# Finding the strain along [001] under uniaxial stress at which BaSrHf2O6 (P4/mmm) reaches a set mean nearest-neighbour distance

The task is to find the strain along [001] under uniaxial stress at which BaSrHf2O6 (P4/mmm) has a mean nearest-neighbour distance of 2.231 Å, within 0.001 Å. The runs use PBEsol in VASP 6.6.1. Runs can be done only at -2, -1, 0, +1 and +2 %.

At -2 %, the first run gives 2.210 Å. The value so far is too low. Since stretching a crystal usually moves its atoms apart, the next setting is -1 %, which gives 2.217 Å. The straight line through the last two points meets the target near +1.0 %. Next, then, is +1 %, with 2.231 Å. Since this lies within the tolerance of the target value, no further runs are needed.